# Selecting by change in volume per atom among bismuth-doped crystals

My question here is which of 10 bismuth-doped crystals reaches a change in volume per atom of 2.17 %, with a tolerance of 0.10 %. I answered it by calculating candidates one after another with PET-OMat-S in UPET 0.3.1. From earlier calculations, the distance to the site's neighbours of each candidate is already known. I list these values in the following table.

```
candidate	crystal structure	defect	mean distance to neighbours (Å)
In2SbAs	P3m1	Bi-doped, cell of 36 atoms	2.90
Au5Sn	R32	Bi-doped, cell of 24 atoms	3.07
Hg4SeS3	P-43m	Bi-doped, cell of 32 atoms	2.83
SiGeSnN4	Pm	Bi-doped, cell of 28 atoms	2.18
NbO2	I4_1/a	Bi-doped, cell of 24 atoms	2.30
TaWMoN3	R3	Bi-doped, +0.75% biaxial strain in the (0001) plane, cell of 24 atoms	2.45
Si2Ge13Sn	P3m1	Bi-doped, cell of 48 atoms	2.82
Mg4SiGe	P4/mmm	Bi-doped, cell of 24 atoms	2.92
ZrRuO4	Cmmm	Bi-doped, cell of 24 atoms	2.24
Hf2SiGeO8	I-4	Bi-doped, cell of 24 atoms	2.34
```

My choice is guided by earlier results for bismuth-doped crystals, in which those with a larger distance to the site's neighbours mostly show a smaller change in volume per atom. I began with Bi-doped ZrRuO4, for which the change in volume per atom comes out as 5.15 %. The result is above the target. Moving to a larger distance to the site's neighbours, I took Bi-doped Mg4SiGe, at 2.92 Å, which gives 3.33 %. This is too high, so I turned to a crystal with a larger distance to the site's neighbours: Bi-doped Au5Sn, whose distance to the site's neighbours is 3.07 Å. It gives 1.41 %. The search therefore ends without a match. Taken together with the rule I followed in choosing candidates, the results so far place the wanted crystal at a distance to the site's neighbours between 2.92 Å and 3.07 Å, yet none of the candidates I have not tried falls in that interval. The nearest result came from Bi-doped Au5Sn, at 1.41 %.